Selection of a crystal with a given minimum direct gap from crystals of two elements

The question is which of 11 crystals of two elements has a minimum direct gap of 1.6 eV, within 0.1 eV. The minimum direct gap is calculated for one candidate at a time with HSE06+D3(BJ) in VASP. All structures had been relaxed beforehand, with PBEsol. Already available for all candidates is the mean atomic mass, as listed below.

| candidate | structure | mean atomic mass (u) |
|---|---|---|
| CdS | wurtzite | 72.2 |
| AlP | zinc blende | 29.0 |
| CdO | wurtzite | 64.2 |
| MgSe | rock salt | 51.6 |
| Li2O | antifluorite | 10.0 |
| CsAu | CsCl type | 164.9 |
| SiC | wurtzite | 20.0 |
| AgP2 | P2_1/c | 56.6 |
| GeO2 | Pbcn | 34.9 |
| GaN | wurtzite | 41.9 |
| SrTe | rock salt | 107.6 |

Among crystals of two elements, a higher mean atomic mass has mostly been found together with a smaller minimum direct gap in earlier results. The choice of the next candidate was guided by this. The search is started with CdS. Its minimum direct gap is found to be 2.3 eV. Too high a value is found, so the search moves to a higher mean atomic mass. For SrTe, with 107.6 u, 3.2 eV is obtained. The result for SrTe moved away from the target, against the rule of thumb, so the mean atomic mass is not all that counts. The search is continued. With the result above the target, CsAu is calculated next, as its mean atomic mass of 164.9 u is higher. This yields 1.6 eV. This crystal is therefore the one that was sought, and the search ends after three runs.